The aim is to find the strain along [001] under uniaxial stress that gives Ti2V2Si3Ge (Pmm2) a transverse strain of -0.8 %, within 0.1 %. This is worked out with a series of calculations using PBEsol in VASP. The possible settings are -3, -1.5, +1.5 and +3 %. Runs at other values are not an option.

At -1.5 %, the first calculation comes out at 0.6 %. The value so far is too high. Since a crystal that is stretched in one direction usually shrinks across it, the next setting to try is +1.5 %, which gives -0.6 %. That was a step the right way, but not a big enough one. At +3 %, further along, the result is -1.2 %. The search ends without a match. Settings +1.5 % and +3 % sit next to each other and bracket the target of -0.8 %, but both results miss it by more than the tolerance. Of the two, +1.5 % comes closer, with -0.6 %. Drawing a straight line between them puts the target at roughly +2.0 %.

All of the runs mentioned so far are collected below, in the order they were done.

```json
[
  {"strain (%)": -1.5, "transverse strain (%)": 0.6},
  {"strain (%)": 1.5, "transverse strain (%)": -0.6},
  {"strain (%)": 3, "transverse strain (%)": -1.2}
]
```